Search for the strain along [010] under uniaxial stress that brings the uniaxial stress of ScAl5N6 (C2/m) to 8.631 GPa, within 1.000 GPa. The values are calculated with PET-OMat-S+D3(BJ) in UPET. The set of possible settings is fixed. It consists of -2, -1, +1 and +2 %.

A first calculation at -2 % yields -10.392 GPa.

Because more stretching needs more tensile stress and the current value is too low, the next setting to try is +1 %. This yields 4.587 GPa.

From the last two runs, a straight line puts the target at about +1.8 %. At +2 % the value is 8.881 GPa.

This lies within the tolerance. The search ends.